### Searching crystals that contain scandium for a chosen band gap

Which of 12 crystals that contain scandium has a band gap of 3.29 eV, within 0.10 eV? We calculated the band gap one candidate at a time with PBEsol in SIESTA. From earlier calculations, the candidates have the following values of mean nearest-neighbour distance.

```
candidate,structure,mean nearest-neighbour distance (Å)
LuScO3,P2/m,2.12
Sc2O3,R3m,2.04
ScTa,P4/mmm,2.85
ScVO4,I4_1/a,1.81
ScTiN2,P4/nmm,2.11
YSc2InN4,P4/mmm,2.28
ScGaO3,I4/mcm,1.97
ScAsO4,I4_1/amd,1.79
ScTe,NiAs type,2.92
Sc2GeSnO7,Cm,1.90
ScAlIn2N4,I-4m2,2.15
ScAl2InO6,Imm2,1.93
```

In earlier results for crystals that contain scandium, the band gap was mostly smaller where the mean nearest-neighbour distance was larger. The search uses this as a guide. Starting with ScTa, we obtain 0.00 eV. The value is below the target, and the next candidate therefore has a smaller mean nearest-neighbour distance. For Sc2O3, with 2.04 Å, the result is 2.90 eV. Joining the last two results by a straight line suggests a mean nearest-neighbour distance of roughly 1.93 Å. The closest remaining candidate is ScAl2InO6, at 1.93 Å, which yields 2.29 eV. With ScAl2InO6 the value moved the wrong way, so the mean nearest-neighbour distance is not the only factor at work, and we carried on with the remaining candidates. Since the result is too low, we chose ScAsO4, whose mean nearest-neighbour distance is smaller at 1.79 Å, and obtained 3.28 eV. This is within the tolerance, so the crystal sought has been found after four runs.